The target is a mean nearest-neighbour distance of 1.905 Å for GaAlN2 (P3m1), within 0.002 Å. We calculate with PBE in VASP to locate the biaxial strain in the (11-20) plane that gives it. Runs are available at -1.5, -0.75, 0, +0.75 and +1.5 % and at no other setting.

We start at −0.75 % and obtain 1.913 Å.

The value so far is too high. Since stretching a crystal usually moves its atoms apart, the search moves to −1.5 %, which gives 1.905 Å.

With this the search reaches 1.905 Å within the tolerance and stops.